To find which of 11 crystals of three elements reaches an effective hole mass of 4.1 mₑ within 0.1 mₑ, the candidates are calculated one after another with VASP 6.6.1 at the PBEsol level.

The band gap of each candidate is known from earlier calculations and is listed in the following table.

```
candidate,structure,band gap (eV)
MgCrO4,I4_1/amd,2.0
Ga4As3P,Pc,0.7
Y2Si2O7,P2_1/m,5.2
Ti3SiO8,C2/m,1.4
VPO5,C2/m,1.7
In3SbS3,R3c,0.9
Zn5CdS6,R3m,1.6
Y5GaN6,Amm2,0.8
Sc4In3N7,Cm,1.5
Cd5Hg2S7,R3m,0.3
In2BN3,P6_3mc,0.4
```

Among crystals of three elements, earlier results indicate that a larger band gap mostly goes together with a larger effective hole mass, which served as a guide in selecting the next candidate.

1. The search starts with VPO5, for which the calculation gives 2.2 mₑ.
2. The value lies below the target, which points to a candidate whose band gap is larger. For MgCrO4, with 2.0 eV, the result is 3.5 mₑ.
3. As the result falls short of the target, the search turns to a crystal with a larger band gap, namely Y2Si2O7 (5.2 eV), and obtains 4.1 mₑ.

As this result meets the target within the tolerance, this crystal is the one being looked for, and the search was complete after three runs.